# Searching crystals of space group P-6 for a chosen density of states near the Fermi level

The aim is to find, among 9 crystals of space group P-6, a crystal with a density of states near the Fermi level of 0.38 states/eV per atom, allowing 0.02 states/eV per atom. Calculations with PBE in GPAW 26.7.0 are done for one candidate after another. We start from the mean atomic mass of the candidates, which is known and listed here.

| candidate | mean atomic mass (u) |
|---|---|
| Co6SiGeSn | 63.67 |
| Ti6GaBSb | 54.39 |
| Ni6SiGeSn | 63.51 |
| Pt6SiGeSn | 154.43 |
| Ta2WN3 | 97.96 |
| Pd3Pt3Si2Ge | 114.81 |
| CaMgCuS3 | 37.35 |
| Pd6SiGeSn | 95.33 |
| Pt6SiGe2 | 149.31 |

The choice of candidates is guided by earlier results for crystals of space group P-6, in which a higher mean atomic mass usually came with a lower density of states near the Fermi level.

The search starts with CaMgCuS3, whose density of states near the Fermi level is found to be 0.52 states/eV per atom.

As the value is too high, the next candidate should have a higher mean atomic mass. For Ti6GaBSb, with 54.39 u, the calculation gives 0.67 states/eV per atom.

The value for Ti6GaBSb went away from the target rather than toward it. Clearly the mean atomic mass is not the whole story, and the search continues. Being above the target, this result leads us to Ta2WN3, which has a higher mean atomic mass of 97.96 u. The calculation returns 0.39 states/eV per atom.

This crystal is therefore the one being looked for, and the search stops.